The aim of this search is to find which of 9 crystals of four elements has a minimum direct gap of 5.37 eV, within 0.10 eV. The minimum direct gap is calculated with HSE06 in the unnamed code for one candidate at a time. The volume per atom of each candidate, known from earlier calculations, is listed in the table below.

```
candidate           volume per atom (Å³)
Li2TaNbO6 (R3)                      10.5
SrSc2TiO6 (P4/mmm)                  12.4
SrSc2ZrO6 (P4/mmm)                  12.5
BaZrAl2O6 (R32)                     10.8
Na2TaNbO6 (R3)                      11.9
CaZrAl2O6 (R32)                      9.8
BaTiAl2O6 (R32)                     10.8
SrZrAl2O6 (R32)                     10.2
La2ScAlO6 (C2/m)                    12.0
```

Earlier results for crystals of four elements indicate that a larger volume per atom mostly goes together with a smaller minimum direct gap. The choice of candidates was based on this. The first calculation is made for SrSc2ZrO6 and gives 2.74 eV. As this is below the target, the next candidate is BaZrAl2O6, whose volume per atom of 10.8 Å³ is smaller. Its calculation yields 4.66 eV. A straight line through the last two results puts the target at a volume per atom of about 10.2 Å³. Of the remaining candidates, SrZrAl2O6 comes nearest, with 10.2 Å³, and it gives 5.16 eV. The last two results define a straight line that reaches the target at a volume per atom of about 9.9 Å³. Of the candidates not yet calculated, CaZrAl2O6 (9.8 Å³) is closest, and its result is 5.34 eV. Since this lies within the tolerance, the crystal in question is the one sought, and the search stops after four runs.